The question here is at which strain along [0001] under uniaxial stress the uniaxial stress of Co2NiAg (P3m1) reaches 2.220 GPa, within 0.200 GPa. Calculations with PET-OMat-S in UPET answer it. Since the calculations can only be done at -1, -0.5, +0.5 and +1 %, the question really comes down to which of these settings gets closest.

At +0.5 %, the starting point, the result is 1.094 GPa. The current result is too low, and more stretching needs more tensile stress. Putting those two together, the next setting to try was +1 %. It gave 2.138 GPa. That is within the tolerance, so the search stops here.